A target mean nearest-neighbour distance among crystals of space group P-3m1 that contain sulfur

The search looks among 11 crystals of space group P-3m1 that contain sulfur for one with a mean nearest-neighbour distance of 2.3044 Å, within 0.0300 Å. Each candidate is calculated in turn with CHGNet 0.3.0 in the chgnet package. For all candidates, the mean atomic mass is known in advance. The values are as follows.

\begin{tabular}{lr}
\hline
candidate & mean atomic mass (u) \\
\hline
La2SO2 & 68 \\
Ba2TiNbS6 & 61 \\
Pb6SeS5 & 124 \\
NaCu4S4 & 45 \\
LiCrS2 & 31 \\
MgCu2SnS4 & 50 \\
Cs2BaZrS4 & 78 \\
Pb3Se2S & 135 \\
Gd2SO2 & 76 \\
Cd3Se2S & 88 \\
Ba2ZrVS6 & 61 \\
\hline
\end{tabular}

The search was guided by earlier results for crystals of space group P-3m1 that contain sulfur. In these, the mean nearest-neighbour distance is mostly larger where the mean atomic mass is higher.

The first candidate is La2SO2. Its mean nearest-neighbour distance is 2.5484 Å. This lies above the target. A lower mean atomic mass is needed. NaCu4S4 has 45 u and gives 2.3138 Å. This is the crystal that was looked for. No further crystals were checked.